Here we search for the share of Br replaced by Cl that gives CsLiBr2 (P4/nmm) a density of 3.35 g/cm³, to within 0.03 g/cm³. The calculations are done with revPBE+D3(BJ), using CP2K. Only the following settings are open to us for calculations: 0, 25, 50, 75 and 100 %. Any answer must come from one of these.

The first run, at 100 %, gives 3.03 g/cm³. With 75 %, the next run gives 3.20 g/cm³. We chose this setting because the first run, made at one end of the range, gave a value that was too low, which leaves only the settings on one side.

The last two runs define a straight line, and that line reaches the target near 53 %. The closest setting on offer is 50 %. It gives 3.35 g/cm³. We have reached 3.35 g/cm³ within the tolerance, and the search ends here.